The question addressed is at which biaxial strain in the (010) plane the volume per atom of Mn6CuPt5 (Pmmm) comes to 14.67 Å³, within 0.01 Å³. It is answered with PBE calculations in Quantum ESPRESSO 7.5. Runs are possible only at the following settings: -2.4, -1.6, -0.8 and 0 %.

The search is started at 0 %, where 14.79 Å³ is obtained. The value obtained so far is too high. Since stretching a crystal usually gives it more volume, −1.6 % was run next, and 14.66 Å³ was obtained. The tolerance is met, and the search is concluded after two runs. For exactly 14.67 Å³, interpolation between the runs indicates a setting of about −1.477 %.